Setting the ionisation energy of SrClF (P4/nmm) by thickness of a film with (100) faces

This search determines the thickness of a film with (100) faces that brings the ionisation energy of SrClF (P4/nmm) to 6.948 eV (tolerance 0.060 eV). Each run is a PBE calculation in GPAW 26.7.0. Runs are available only at 4.2, 6.2, 8.3 and 10.4 Å.

Run 1 at 10.4 Å: 6.591 eV. The first result, obtained at the outermost setting, is under the target. All remaining settings therefore lie in one direction, and the next run, with 8.3 Å, gives 6.620 eV.

Moving on in the same direction to 6.2 Å gives 6.987 eV. This meets the target of 6.948 eV within the allowed deviation. No further runs are needed.